The question is at which biaxial strain in the (0001) plane the mean nearest-neighbour distance of Pb6O (P-31c) reaches 2.569 Å, within 0.001 Å. Calculations with MACE-MPA-0 in MACE answer it. Calculations are available only at -3, -2, -1 and 0 %, so the answer must be chosen from these settings.

The first run, at 0 %, gives 2.573 Å.
Because stretching a crystal usually moves its atoms apart, a value that is too high calls for a move to -2 %. That setting gives 2.564 Å.
From a linear estimate based on the last two runs, the target should lie near -0.9 %. The run at -1 %, the nearest available setting, gives 2.568 Å.
With this result inside the tolerance, the search stops.